Using PBEsol in Quantum ESPRESSO, I search for the share of Si replaced by Ge that gives Si (P6_3/mmc) a mean nearest-neighbour distance of 2.349 Å, with a tolerance of 0.005 Å. In this workflow I am limited to the settings 0, 25, 50, 75 and 100 %.

I start at 50 %, which gives 2.392 Å. The value is above the target. With a single run I cannot tell which direction lowers it, so I try 100 % next and get 2.450 Å. The last change made things worse, so I switch to 25 % on the opposite side. The result is 2.366 Å. A linear estimate from the last two runs puts the target near 10 %, so I run at 0 %, the closest setting available. It gives 2.347 Å. That is within the tolerance, so the search stops here.